# Matching a required surface energy within films with (001) faces that contain palladium

To find a surface energy of 1.345 J/m² within 0.030 J/m² among 11 films with (001) faces that contain palladium, the candidates are calculated one by one with EAM in LAMMPS 22 Jul 2025. The following table reports the mean nearest-neighbour distance of each candidate from earlier calculations.

```
candidate      crystal structure    film  mean nearest-neighbour distance (Å)
Pd3Pt2(001)                 Immm  13.9 Å                                 2.69
NiPd(001)                   Pmmn  16.2 Å                                 2.55
Pd2Pt3(001)                 C2/m   8.7 Å                                 2.71
Ag2Pd(001)                  Immm   4.3 Å                                 2.76
Fe2CoPd(001)                Cmcm   4.0 Å                                 2.45
Pd(001)                      fcc   7.7 Å                                 2.69
FeCo2Pd2(001)               C2/m  10.4 Å                                 2.51
NiPd3(001)                  C2/c   6.6 Å                                 2.63
Ni2Pd(001)                  C2/c   4.2 Å                                 2.51
AuPd2(001)                  Cmcm   7.9 Å                                 2.73
Au4Pd(001)                  C2/m  18.0 Å                                 2.79
```

For films with (001) faces that contain palladium, earlier results indicate that the mean nearest-neighbour distance and the surface energy mostly move in opposite directions: a larger mean nearest-neighbour distance tends to accompany a smaller value of surface energy. The choice of candidates follows this.

First, NiPd3(001) is calculated, giving a surface energy of 1.519 J/m². The result lies above the target. The search therefore moves to Pd(001), whose mean nearest-neighbour distance is larger at 2.69 Å, and obtains 1.365 J/m². With this result the search for a crystal matching 1.345 J/m² is complete.